# Search among crystals that contain indium for a target mean nearest-neighbour distance

Among 12 crystals that contain indium, we look for one with a mean nearest-neighbour distance of 2.0189 Å within 0.0300 Å. The mean nearest-neighbour distance is calculated for one candidate at a time with SevenNet-l3i5 in SevenNet. The mean atomic mass is available for all candidates and appears in the following table.

```
candidate,mean atomic mass (u)
Al2GaIn2P5 (R3m),51
LuGa2InO6 (P-3m1),53
In4P3N (R3m),71
In5CuSe8 (F-43m),91
Al3In5N8 (C2/m),48
AlInSbP (Pmm2),74
GaInO3 (R3c),47
AlInCu2S4 (P-3m1),50
InCuC2O6 (R-3),30
GaIn2BiO6 (R3),60
Mn3In4Ni8Re (Pm-3m),80
Ga2InBN4 (Pm),40
```

Earlier results for crystals that contain indium show that those with a higher mean atomic mass mostly have a larger mean nearest-neighbour distance. This guides the choice among the candidates. Starting with AlInSbP, the result is 2.5473 Å. The result is above the target. A lower mean atomic mass is chosen next: GaInO3, with 47 u, which gives 1.9991 Å. This crystal meets the target within the tolerance. The search is complete.